This search targets a density of 5.490 g/cm³ (within 0.006 g/cm³) for InCuSe2 (I-42d) by varying the biaxial strain in the (100) plane. All runs use PET-OMat-S in UPET. The settings available to me were 0, +0.8, +1.6 and +2.4 %, and I have no results in between.

At +0.8 %, the first calculation yields 5.477 g/cm³. At this point my result was too low. It is known that stretching a crystal usually lowers its density, so the next setting I chose was 0 %, and it yielded 5.505 g/cm³. I end this search without a suitable setting. The target of 5.490 g/cm³ falls between the results of the neighbouring settings 0 % and +0.8 %, and both lie outside the tolerance. The better of them is +0.8 %, giving 5.477 g/cm³. A straight-line estimate between them puts the target near +0.43 %.